Which of 12 crystals of space group P3m1 has a mean nearest-neighbour distance of 1.9509 Å, within 0.0300 Å? The mean nearest-neighbour distance is calculated with LDA in GPAW, one candidate at a time.

Already known for all candidates is the mean atomic mass, listed here:

```
candidate	mean atomic mass (u)
Ga2In2Se3S	79.76
BeCdTeSe	82.00
TiZnN2	35.32
HfPI	112.12
InAuSb2	138.83
MgZn3S4	43.59
ScAlInN3	38.13
Ge3C	57.48
NbSi7C8	24.10
Al2AsP	39.96
B3SbAs2	50.67
Al2InBiAs2	87.93
```

The choice is guided by earlier results. For crystals of space group P3m1, a higher mean atomic mass mostly means a larger mean nearest-neighbour distance.

For the first candidate, ScAlInN3, the mean nearest-neighbour distance is 2.1502 Å. Too high. Next comes NbSi7C8, whose mean atomic mass is lower at 24.10 u. Its result is 1.8910 Å. A straight line through the last two results puts the target at a mean atomic mass of about 27.34 u. Of the remaining candidates, TiZnN2 comes nearest, at 35.32 u. It gives 1.9453 Å. This crystal is the one we were looking for. The search ends after three runs.